Uniaxial strain along z and the volume per atom of Ti (hcp)

This section asks one question. What uniaxial strain along z gives Ti (hcp) a volume per atom of 16.90 Å³, within 0.03 Å³? Runs with PBEsol in the unnamed plane-wave code settle it. The available settings are -3, -1.5, -1, -0.5, 0, +0.5, +1, +1.5, +2.5 and +3 %. No others can be used.

At 0 %, the first run yields 16.74 Å³.
The value so far is too low. It is known that stretching a crystal usually gives it more volume. The next run therefore used +3 % and gave 17.25 Å³.
The last two runs define a straight line. It meets the target near +0.94 %. The nearest setting we can use is +1 %, which gives 16.91 Å³.
This matches the target within the tolerance, so the search ends after three runs.